We calculate the formation energy of 12 crystals of space group P4/mmm one by one with PBEsol in VASP 6.6.1 until one lands within 0.070 eV/atom of -0.578 eV/atom. The table below lists the known mean atomic mass of each candidate.

```
candidate  mean atomic mass (u)
Mn4Al5Fe                     41
HfTaMo2                     138
Ti2GeSnS6                    48
Fe2CoPt5                    143
Ti2Al9W                      44
CaMoSO2                      40
BaMnPd2                     101
Sc6ZnInC2                    47
Ni6PtSn                      83
NaNb4O5F                     45
HfWC2                        97
CuAu                        130
```

Among crystals of space group P4/mmm, those with a higher mean atomic mass mostly have a higher formation energy, according to earlier results. We use this to choose the next candidate. The first calculation, for CaMoSO2, returns a formation energy of -1.915 eV/atom. Below target. Next comes BaMnPd2, with a higher mean atomic mass (101 u), and the result is -0.070 eV/atom. From the last two results, a linear estimate gives a mean atomic mass of about 84 u. The closest candidate left is Ni6PtSn (83 u), which gives -0.137 eV/atom. Too high. The next choice is Ti2GeSnS6, with a lower mean atomic mass of 48 u, and it returns -0.566 eV/atom. This crystal meets the target of -0.578 eV/atom, so the search ends after four runs.